**Control of the biaxial strain in the (001) plane to set the mean nearest-neighbour distance of WMo2N3 (C2/m)**

Objective: the biaxial strain in the (001) plane at which WMo2N3 (C2/m) has a mean nearest-neighbour distance of 2.1638 Å, to within 0.0009 Å. Method: PBEsol as implemented in VASP 6.6.1. Calculations are available only at the following settings: 0, +1, +2 and +3 %.

The search starts at 0 %, giving 2.1574 Å.

It is known that stretching a crystal usually moves its atoms apart. As the value so far is too low, the search moves to +1 %, which gives 2.1634 Å. This meets the target of 2.1638 Å within tolerance, and the search stops.